The question is at which biaxial strain in the (0001) plane the mean nearest-neighbour distance of Pt2Sn2SeS7 (P3m1) reaches 2.4922 Å, to within 0.0010 Å. Calculations with VASP at the PBE+D3(BJ) level are used to answer it. Calculations are, however, available only at -2.25, -1.5, -0.75 and 0 %, so the answer must be drawn from these settings alone.

At 0 %, the calculation yields 2.4984 Å. -1.5 % is the setting taken next. The reasoning is straightforward: the value is at present too high, and stretching a crystal usually moves its atoms apart. At -1.5 % the calculation gives 2.4853 Å. Taking the last two results to lie on a straight line gives an estimate of about -0.71 %, and the run is made at the nearest available setting, -0.75 %. It gives 2.4918 Å. As this is within the tolerance of the target, the search is complete, having required three runs in all.